## The biaxial strain in the (110) plane needed for a given volume per atom of BaTiO3 (cubic perovskite)

Here I looked for the biaxial strain in the (110) plane that gives BaTiO3 (cubic perovskite) a volume per atom of 13.5 Å³, allowing a deviation of 0.1 Å³. All runs used PBE in ABINIT 10.8.3. Since the calculations can only be done at -3, -1.5, 0, +1.5 and +3 %, the question really comes down to which of these settings gets closest.

At 0 %, the starting point, the result is 13.0 Å³.

The current result is too low, and stretching a crystal usually gives it more volume. Putting those two together, the next setting to try was +3 %. It gave 13.5 Å³. That is within the tolerance, so the search stops here.